### In5Cu6Ag (P3m1): the pressure required for a prescribed mean nearest-neighbour distance

For In5Cu6Ag (P3m1), we searched for the pressure yielding a mean nearest-neighbour distance of 2.612 Å within 0.002 Å, with each run calculated at the PBEsol level in VASP 6.6.1. Runs can be carried out only at 0, 2, 4 and 8 GPa, with no intermediate settings.

A first calculation at 8 GPa gives a value of 2.567 Å. It is known that pressure usually brings the atoms closer together. As the value reached so far is too low, the search moves to the side this points to, where 4 GPa gives 2.588 Å. The linear estimate based on the last two runs is about −0.6 GPa, and the closest setting that can be used, 0 GPa, gives 2.611 Å. With this result inside the tolerance, the search stops, having taken three runs in total.

All runs described above are summarised below, listed in the sequence in which they were performed.

| pressure (GPa) | mean nearest-neighbour distance (Å) |
|---|---|
| 8 | 2.567 |
| 4 | 2.588 |
| 0 | 2.611 |